Goal: which of 14 crystals that contain tin has a band gap of 1.39 eV, within 0.10 eV? Band gap calculated one candidate at a time, with GLLB-SC in GPAW 26.7.0. Note on geometry. Relaxed earlier with PBE+D3(BJ), a different method. Known mean atomic mass for each candidate:

| candidate | mean atomic mass (u) |
|---|---|
| Ba2SnPbF8 (P4mm) | 62.7 |
| ZnSnSe2 (R3m) | 85.5 |
| Sn3SeS5 (Cm) | 66.2 |
| ZrSnS4 (P-3m1) | 56.4 |
| HfSnO4 (P-3m1) | 60.2 |
| Sn4Se3S5 (Pm) | 72.7 |
| HfSn2Se6 (C2/m) | 98.9 |
| HfSn4S10 (P-3m1) | 64.9 |
| Sn2Se3S (Pm) | 84.4 |
| SnPbI4 (P2/m) | 138.9 |
| SnSeS (Pmn2_1) | 76.6 |
| Sn4SeS7 (P3m1) | 64.9 |
| Pt2SnS6 (P-31m) | 77.9 |
| ZrHfSnSe6 (P3m1) | 95.8 |

For crystals that contain tin, a higher mean atomic mass mostly goes with a smaller band gap. That is from earlier results. We use it to pick the next candidate.

1. First candidate: Sn2Se3S. Band gap: 1.20 eV.
2. Too low a result points to a lower mean atomic mass, and Pt2SnS6, at 77.9 u, is calculated next, yielding 1.38 eV.

This crystal is the one we wanted. Search done after two runs.